To find the biaxial strain in the (10-10) plane at which the mean nearest-neighbour distance of LaSb2As3 (P-6m2) comes to 2.9496 Å (within 0.0008 Å), I did a series of r2SCAN calculations with VASP. Keep in mind that the calculations can only be done at -0.75, 0, +0.75 and +1.5 %.

The run at 0 % came first, with 2.9456 Å.

With the current value too low, and given that stretching a crystal usually moves its atoms apart, the sensible next step was +0.75 %. It produced 2.9472 Å.

A straight line through the last two runs reaches the target at about +1.88 %. The nearest setting available is +1.5 %, which gave 2.9499 Å.

Since that falls inside the tolerance, no further runs were needed. In total it took three runs.